## Searching crystals of space group Pm that contain nitrogen for a chosen formation energy

Here we have 13 crystals of space group Pm that contain nitrogen. We want one whose formation energy is -0.30 eV/atom, give or take 0.04 eV/atom. The runs use PBEsol in VASP 6.6.1, one candidate at a time.

For each candidate, earlier calculations provide the volume per atom. The following table collects them.

| candidate | volume per atom (Å³) |
|---|---|
| Li2SeC2SN2 | 21.666 |
| AlGaIn4N6 | 13.939 |
| La2C2BrN4Cl | 15.992 |
| AlGa2BAs2N2 | 14.583 |
| Zr3HfNb2C3N3 | 11.638 |
| Hf2Si3GeN8 | 12.584 |
| Al2Ga4P3N3 | 15.192 |
| Hf3SiGe2N8 | 13.952 |
| YSc4In3N8 | 12.122 |
| Al2GaSbN4 | 12.432 |
| Al4AsP2N | 18.015 |
| Mg3Al2Si3N8 | 10.596 |
| Al3GaPN3 | 12.687 |

Earlier results hold a useful hint for crystals of space group Pm that contain nitrogen. Those with a larger volume per atom tend to have a higher formation energy. So the volume per atom guides the search.

First we calculate Al4AsP2N. Its formation energy is -0.54 eV/atom.

This lies below the target. So we move to a larger volume per atom. Li2SeC2SN2 has 21.666 Å³ and gives -0.28 eV/atom.

This crystal meets the target of -0.30 eV/atom. The search ends after two runs.